Among 14 crystals that contain germanium, which one has a minimum direct gap of 4.091 eV to within 0.200 eV? I find out by calculating candidates one by one with PBE, in GPAW 26.7.0.

The following table collects the mean nearest-neighbour distances of the candidates, taken from earlier calculations.

| candidate | mean nearest-neighbour distance (Å) |
|---|---|
| Si5Ge7 (P3) | 2.4124 |
| Si3GeC4 (P3m1) | 1.9083 |
| K4Na4SiGe3As8 (C2) | 2.7719 |
| SiGe7Sn2C10 (C2) | 2.0013 |
| HfGeO4 (Pnc2) | 1.9012 |
| NbGeAsO6 (P312) | 1.9472 |
| KNaGeF6 (F-43m) | 2.0105 |
| TiGeO4 (Pnc2) | 1.8899 |
| Ge3SnO8 (Immm) | 1.9233 |
| HfGe (zinc blende) | 2.6466 |
| Ti3Pt3SiGe2 (I-4m2) | 2.5718 |
| Y2Ge2O7 (Fd-3m) | 1.9984 |
| Zr2SiGeO8 (I-4) | 1.8075 |
| Ge3Sn3N8 (C2) | 1.9117 |

The choice is guided by a trend seen earlier for crystals that contain germanium. Where the mean nearest-neighbour distance is larger, the minimum direct gap is mostly smaller. For Y2Ge2O7, the first candidate, the result is 3.221 eV. The result stays under the target, so the next candidate should have a smaller mean nearest-neighbour distance. For Zr2SiGeO8, with 1.8075 Å, I get 4.134 eV. With this result the crystal matches the target, and I stop.